At which strain along [100] under uniaxial stress does the volume per atom of Al2GaInN4 (I-4) reach 11.72 Å³, within 0.01 Å³? Calculations with PET-MAD-S 1.6 in UPET 0.3.1 answer this. Calculations are available only at -2.4, -1.2, 0, +1.2 and +2.4 %.

The search starts at 0 %. This gives 11.80 Å³. The last result was too high. In general, stretching a crystal usually gives it more volume. This led to -2.4 % as the next setting, with a result of 11.72 Å³. The value is within the tolerance of the target, so the search stopped.